### Targeting a specified minimum direct gap in Cu2O (Pn-3m) through control of thickness of a film with (111) faces

This search seeks the thickness of a film with (111) faces for which Cu2O (Pn-3m) has a minimum direct gap of 0.746 eV, with a tolerance of 0.020 eV. Each run is an r2SCAN calculation performed in VASP. Calculations are available only at the following settings: 4.8, 7.2, 9.7 and 12.1 Å.

A first calculation is made at 12.1 Å and returns 0.658 eV.

The first run lay at the limit of the available settings, and its value is too low. Of the settings left, 7.2 Å is taken next. The result is 0.749 eV. With this result inside the tolerance, the search is complete after two runs.